The task is to find the pressure that brings the mean nearest-neighbour distance of HfPbCO (P3m1) to 2.1313 Å, within 0.0010 Å. Each run is a rev-vdW-DF2 calculation in VASP. Runs are available only at 0, 1.5, 3 and 6 GPa.

The starting point is 0 GPa. There the value is 2.1605 Å.

So far the value is too high. We know that pressure usually brings the atoms closer together. The search therefore moves to 3 GPa. The result is 2.1485 Å.

Fitting a straight line to the last two runs gives about 7.3 GPa. So the next run is at 6 GPa. It gives 2.1319 Å.

This meets the target within the tolerance. The search took three runs.

The table lists every run described above, in the order in which it was made.

```
pressure (GPa)  mean nearest-neighbour distance (Å)
0                                            2.1605
3                                            2.1485
6                                            2.1319
```